Calculations at the TPSS level in VASP are used here to find, one by one, which of 10 crystals that contain antimony has a Fermi velocity of 8.69 ×10⁵ m/s, within 0.20 ×10⁵ m/s.

Earlier calculations already provide mean nearest-neighbour distance for all candidates, summarised in this table.

| candidate | structure | mean nearest-neighbour distance (Å) |
|---|---|---|
| AlSb | NiAs type | 2.8628 |
| InSb | C2/m | 3.2107 |
| BiSb | NiAs type | 3.1994 |
| In2SbN | P-4m2 | 2.3998 |
| B2SbN | R3m | 1.7867 |
| CaZrSb2 | R-3m | 2.9975 |
| AlSb | rock salt | 2.8633 |
| PbSb | WC type | 3.3883 |
| NiSb | zinc blende | 2.4507 |
| AlSb | R-3m | 3.1045 |

For crystals that contain antimony, earlier results indicate that Fermi velocity is mostly higher where mean nearest-neighbour distance is larger. The search uses this to pick candidates. The search begins with InSb, which gives 11.16 ×10⁵ m/s. Too high. Next is AlSb (rock salt), whose mean nearest-neighbour distance of 2.8633 Å is smaller, with a result of 8.82 ×10⁵ m/s. This crystal is the one that was looked for, and the search ends here.